Finding among crystals of space group I-4m2 a crystal with a given volume per atom

The aim is to find, among 13 crystals of space group I-4m2, a crystal with a volume per atom of 32.764 Å³, accepted within 0.700 Å³. Each candidate is calculated separately with SevenNet-l3i5, using SevenNet 0.13.0. The candidates are listed below together with their mean atomic mass, which does not need to be calculated.

| candidate | mean atomic mass (u) |
|---|---|
| YGa3Pt | 99 |
| Si3GeSn2 | 66 |
| Zn3Hg2Te5 | 124 |
| Al5In2As7 | 64 |
| LaNb2AgO7 | 50 |
| Sc3Ti2N3O4 | 28 |
| Zn4CdSe5 | 77 |
| HfVNiSi2 | 69 |
| MnNiSb | 78 |
| AlGa2Sb3 | 89 |
| Zr2SiGeO8 | 34 |
| Zn3Te2Se | 88 |
| Hf2SiGeO8 | 49 |

Earlier results for crystals of space group I-4m2 show that those with a higher mean atomic mass mostly have a larger volume per atom. The next candidate is chosen with this in mind. The first candidate is Zn4CdSe5, with a calculated volume per atom of 24.820 Å³. To bring the value up, the next candidate should have a higher mean atomic mass. The choice is YGa3Pt, at 99 u, which gives 18.659 Å³. Contrary to the rule of thumb, YGa3Pt lies further from the target than the previous candidate. This shows that the mean atomic mass is not the only factor, and the search goes on. To bring the value up, the next candidate should have a higher mean atomic mass. The choice is Zn3Hg2Te5, at 124 u, which gives 32.312 Å³. This value matches 32.764 Å³ within the tolerance, so this crystal is the one that was looked for.